## The minimum direct gap of crystals that contain arsenic: a search for a given value

Of 9 crystals that contain arsenic, the aim was to identify one with a minimum direct gap of 0.41 eV, to within 0.04 eV. The minimum direct gap was obtained with LDA in FLEUR MaX-R8.1, candidate by candidate. Before these calculations, the structures had been relaxed using rev-vdW-DF2. The table below gives the mean atomic mass of every candidate, which was known beforehand.

| candidate | structure | mean atomic mass (u) |
|---|---|---|
| Sn4AsClF4 | Cm | 66.1 |
| B2AsN | P-6m2 | 27.6 |
| BAs | P-6m2 | 42.9 |
| Pb2SbAsTe5 | P3m1 | 138.8 |
| Ge2BiAsTe5 | P3m1 | 118.6 |
| PtAsF | P3m1 | 96.3 |
| BAsN2 | R3m | 28.4 |
| AsN | Cmc2_1 | 44.5 |
| Ge2As2Te4S | R3m | 93.1 |

Earlier results for crystals that contain arsenic showed that those with a higher mean atomic mass mostly had a smaller minimum direct gap, and this guided the choice of candidates.

First, BAs was calculated, with a result of 0.63 eV.

To bring the value down, the search moved to a higher mean atomic mass: Sn4AsClF4, with 66.1 u, gave 0.52 eV.

The last two results, joined by a straight line, pointed to a mean atomic mass of about 89.3 u. The nearest remaining candidate, Ge2As2Te4S with 93.1 u, gave 0.47 eV.

A straight line through the last two results gave about 125.5 u for the mean atomic mass at the target. The candidate left closest to this was Ge2BiAsTe5, at 118.6 u, and it gave 0.42 eV.

With this result the crystal being looked for had been found, after four runs.